## Which of the crystals of four elements has the wanted maximum zone-centre phonon frequency without LO shift

Out of 14 crystals of four elements, we want one whose maximum zone-centre phonon frequency without LO shift comes to 686.64 cm⁻¹, with a tolerance of 20.00 cm⁻¹. The maximum zone-centre phonon frequency without LO shift is computed with SevenNet-l3i5 in SevenNet 0.13.0, one candidate after another. For each candidate, the bulk modulus is known from previous calculations:

\begin{tabular}{lr}
\hline
candidate & bulk modulus (GPa) \\
\hline
Al2GaInSe6 (R3) & 56.12 \\
Ba3Zr2SnO9 (Cmmm) & 146.92 \\
Fe2CoNi3B6 (Amm2) & 253.65 \\
Cu2HgSiO4 (Pmn2\_1) & 97.09 \\
Ba2Fe4Se3S3 (Amm2) & 44.84 \\
TiTaNbC3 (I4mm) & 288.17 \\
Ba3ZrSn2O9 (P4/mmm) & 143.14 \\
Al2GaAsP2 (Cm) & 75.85 \\
Cu2HgSiTe4 (Pmn2\_1) & 44.28 \\
Al2TeSeS (Cc) & 24.70 \\
PdRu3Si2Ge2 (Pm) & 169.83 \\
NbVCN (P3m1) & 323.34 \\
Zr2HfTiN2 (Pm) & 175.42 \\
ZrHf2NbO8 (C2/m) & 210.06 \\
\hline
\end{tabular}

Within crystals of four elements, earlier results link the two properties. Crystals with a higher bulk modulus mostly have a higher maximum zone-centre phonon frequency without LO shift, and we pick the next candidate with this in mind.

1. We start with Al2GaAsP2, which gives 404.66 cm⁻¹.
2. The value is below the target, so we go to a higher bulk modulus. Zr2HfTiN2, with 175.42 GPa, gives 489.41 cm⁻¹.
3. That is too low, so we move to a crystal with a higher bulk modulus: Fe2CoNi3B6, at 253.65 GPa. It gives 672.77 cm⁻¹.

That matches the target within the tolerance, and the search ends with this crystal.